Search for a given ionisation energy among films that contain oxygen

The question addressed here is which of 11 films that contain oxygen has an ionisation energy of 6.51 eV, within 0.10 eV. The ionisation energy is calculated for one candidate at a time with PBE in GPAW with local orbitals.

The table below lists the band gap of every candidate, taken from earlier calculations.

```
candidate        crystal structure    film  band gap (eV)
Si3GeO8(010)                  Immm   9.1 Å           2.70
CdMoSnO6(11-20)               P312   5.3 Å           2.37
ZrHfO4(010)                   Pmmn   5.4 Å           2.44
Pb2ClOF(110)                  Cmme   8.0 Å           2.51
PbSbAsO6(11-20)               P312   7.8 Å           2.38
ZrSiO4(001)                 I4_1/a   8.0 Å           3.81
TiGe2O6(001)                    C2  17.6 Å           3.84
Ge2N2O(010)                 Cmc2_1  11.7 Å           1.79
SiGeO4(110)                 I4_1md   8.7 Å           2.65
WPbO4(001)                  I4_1/a  12.2 Å           3.13
ScPO4(110)                I4_1/amd   7.1 Å           3.85
```

In films that contain oxygen, a larger band gap has usually been associated with a higher ionisation energy. This observation, limited to films that contain oxygen, guides the order in which candidates are examined. The first candidate is PbSbAsO6(11-20), and its ionisation energy comes out at 6.88 eV. The value lies above the target. The next candidate is therefore CdMoSnO6(11-20), with a smaller band gap of 2.37 eV, and its calculation yields 7.45 eV. Against the expectation from the rule of thumb, CdMoSnO6(11-20) gives a value further from the target. The band gap is therefore not the sole factor, and the search proceeds. Since the value exceeds the target, the search turns to a crystal with a smaller band gap, namely Ge2N2O(010) (1.79 eV). The result is 6.48 eV. The value lies within the tolerance of the target, and the crystal sought has been identified after three runs.